Si2SnO6 (C2): finding the biaxial strain in the (001) plane that gives the wanted volume per atom

We want the volume per atom of Si2SnO6 (C2) to be 14.617 Å³, give or take 0.040 Å³. The setting we change is the biaxial strain in the (001) plane. Each run is a rigid-ion Morse calculation in LAMMPS 22 Jul 2025. Only a fixed set of settings can be run: -1.6, -0.8, 0, +0.8 and +1.6 %.

The first try is at 0 %, and it gives 14.826 Å³. The last value was too high. Since stretching a crystal usually gives it more volume, the right move is toward −1.6 %. The result there is 14.393 Å³. The linear estimate from the last two runs is about −0.77 %. The nearest setting is −0.8 %. There we get 14.604 Å³. The search ends here, after three runs, since this result meets the target within the tolerance.